CoNi2Cu2 (R3m): finding the biaxial strain in the (0001) plane that gives the wanted density

For CoNi2Cu2 (R3m), which biaxial strain in the (0001) plane gives a density of 9.12 g/cm³? A result within 0.02 g/cm³ counts. We find out with MACE-MPA-0 in MACE 0.3.16. The calculations can be done at -1.5, -0.75, 0, +0.75 and +1.5 %. No other settings are available.

At 0 %, the first run gives 8.92 g/cm³.

The last value was too low. Since stretching a crystal usually lowers its density, the right move is toward −1.5 %. The result there is 9.12 g/cm³. That is within the tolerance, so the search stops here.